For LaPb3 (Cu3Au type), where does the mean nearest-neighbour distance hit 3.41 Å, to within 0.01 Å, as we vary the share of Pb replaced by Sn? We find out with LDA in Quantum ESPRESSO. Now, runs can be done at 0, 33.3, 66.7 and 100 %, but not at any other setting.

Our opening run at 100 % yields 3.32 Å. An extreme setting was tried first, and its value is too low. The search therefore moves to the remaining side, starting with 33.3 %, which yields 3.38 Å. We're heading in the right direction, just not far enough yet. Going on to 0 % gives 3.41 Å. That is close enough, and with three runs made the search is finished.